This section searches 16 crystals of four elements for one with a minimum direct gap of 5.62 eV, within 0.20 eV, calculating one candidate at a time with HSE06@PBE in GPAW. The crystal structures were relaxed with r2SCAN before these calculations.

Known values of mean atomic mass for all candidates:

| candidate | structure | mean atomic mass (u) |
|---|---|---|
| Al2InSb2As | Cm | 81.20 |
| Ca2ZrSnO6 | Fm-3m | 38.61 |
| K6ZnCdH10 | I-42m | 23.47 |
| Zn4Cd2Te3S3 | Cm | 80.44 |
| AlGa2SbAs2 | Cm | 73.01 |
| K2SnPbCl6 | P4/mmm | 61.68 |
| Cs2SnI3Br3 | R3m | 111.66 |
| LuAlGa2O6 | R3 | 43.74 |
| SrAgSCl | P4/nmm | 65.75 |
| ZrSn2PbO6 | Fm-3m | 63.18 |
| MgCdW2O8 | P2 | 52.70 |
| Sr2CaMoO6 | Fm-3m | 40.73 |
| Al2Ga3InN6 | R3 | 38.50 |
| SrHfAl2O6 | R32 | 41.61 |
| AlGa2Sb2As | Imm2 | 80.81 |
| Ca2NbBiO6 | I4/m | 47.80 |

Since earlier results for crystals of four elements show a smaller minimum direct gap mostly where the mean atomic mass is higher, the candidates are chosen with this in mind.

A first calculation, for LuAlGa2O6, yields a minimum direct gap of 5.23 eV. The next candidate, Ca2ZrSnO6, has a lower mean atomic mass (38.61 u), as the last result was too low. It gives 5.43 eV. The target of 5.62 eV is met within the tolerance by this crystal, and no further candidates are needed.